# Finding the strain along [100] under uniaxial stress at which Co2NiSi6 (I4/mmm) reaches a set density

At which strain along [100] under uniaxial stress does the density of Co2NiSi6 (I4/mmm) reach 5.218 g/cm³, within 0.004 g/cm³? LDA calculations in CP2K 2026.2 answer this. Only the settings -2, -1, 0, +1 and +2 % can be computed.

Starting at 0 %, the value is 5.181 g/cm³. It is known that stretching a crystal usually lowers its density. The value so far is too low, so the search continues with -1 %, which yields 5.201 g/cm³. Drawing a straight line through the last two points puts the target near -1.9 %. At -2 %, the nearest available setting, the value is 5.219 g/cm³. This is within the tolerance, so the search ends.